The task is to pick out, from 11 crystals of space group Pm, a crystal whose transverse speed of sound is 3.22 km/s within 0.07 km/s. Candidates are run one after another with PET-MAD-S 1.6 in UPET 0.3.1. Candidates with their known mean atomic mass:

```json
[
  {"candidate": "Al7GaP8", "mean atomic mass (u)": 31.65},
  {"candidate": "Cu3Ag2PdSn2", "mean atomic mass (u)": 93.78},
  {"candidate": "Si11Sn5", "mean atomic mass (u)": 56.41},
  {"candidate": "GaAl3As4", "mean atomic mass (u)": 56.29},
  {"candidate": "Al2GaIn2B3P8", "mean atomic mass (u)": 39.60},
  {"candidate": "ZrHfTi2Si2Ge2", "mean atomic mass (u)": 70.86},
  {"candidate": "TaNbW2Si6Ge2", "mean atomic mass (u)": 79.61},
  {"candidate": "Al2In2SbAs3", "mean atomic mass (u)": 78.77},
  {"candidate": "Ga8Sb2As3P3", "mean atomic mass (u)": 69.94},
  {"candidate": "Ga3InSb4", "mean atomic mass (u)": 101.38},
  {"candidate": "AlGa5As3N3", "mean atomic mass (u)": 53.53}
]
```

In earlier results for crystals of space group Pm, a lower transverse speed of sound was mostly found together with a higher mean atomic mass. This steers the choice.

First candidate: Al2In2SbAs3, transverse speed of sound 2.45 km/s. Too low, so next a crystal with a lower mean atomic mass: Si11Sn5 (mean atomic mass 56.41 u), which gives 3.13 km/s. Linear estimate from the last two results: target near a mean atomic mass of 53.45 u. Closest remaining candidate is AlGa5As3N3 (53.53 u). Result: 3.23 km/s. This is the crystal sought (target 3.22 km/s). Search stopped after three runs.